### Screening crystals that contain nitrogen for a given minimum direct gap

To find a minimum direct gap of 2.1 eV, within 0.1 eV, among 11 crystals that contain nitrogen, I ran PBEsol calculations in PySCF for one candidate after another. Before these calculations, the structures were relaxed with a different method, LDA. The mean atomic mass of each candidate is already known and is listed below.

| candidate | mean atomic mass (u) |
|---|---|
| LuInN2 (P3m1) | 79.5 |
| YInN2 (P3m1) | 57.9 |
| Zr3N4 (Fd-3m) | 47.1 |
| GaAl3N4 (P3m1) | 25.8 |
| ScInN2 (P3m1) | 46.9 |
| GaInN2 (P3m1) | 53.1 |
| AlN (wurtzite) | 20.5 |
| ScAlInN3 (P3m1) | 38.1 |
| InAlN2 (P3m1) | 42.5 |
| Si3N4 (Fd-3m) | 20.0 |
| Ge3N4 (Fd-3m) | 39.1 |

For crystals that contain nitrogen, previous results indicate that the mean atomic mass and the minimum direct gap tend to move in opposite directions: where the mean atomic mass is higher, the minimum direct gap is mostly smaller. This informs the order of candidates. The calculation for GaAl3N4, the first candidate, gives 3.5 eV. The value is too high. Moving to a higher mean atomic mass, the next candidate was InAlN2, with 42.5 u, and it gave 1.0 eV. A linear estimate from the last two results points to a mean atomic mass near 35.2 u. The closest remaining candidate is ScAlInN3, at 38.1 u, which gives 2.2 eV. With this result, the crystal sought has been found, after three runs.